Finding the share of As replaced by Sb that gives Al7As4P3 (C2) the mean nearest-neighbour distance we want

Suppose we want the mean nearest-neighbour distance of Al7As4P3 (C2) to be 2.4704 Å, give or take 0.0030 Å. What share of As replaced by Sb is needed? Calculations with PET-OMat-S, using UPET, will tell us. Only the following settings are available for the runs: 0, 25, 50, 75 and 100 %.

Our first calculation is at 100 %. The result is 2.4802 Å. Our first run sat at one end of the range of settings, and the value it gave was too high. The only way forward is towards the other end, so we try 50 % next and obtain 2.4476 Å. Using a linear estimate based on the last two runs, the target should lie at about 85 %. We try 75 %, the nearest available setting, which gives 2.4637 Å. The settings 75 % and 100 % are neighbours, and the target of 2.4704 Å lies between their results, but neither result is within the tolerance. The closest is 75 %, with 2.4637 Å. A straight line between the two results would reach the target at about 85 %.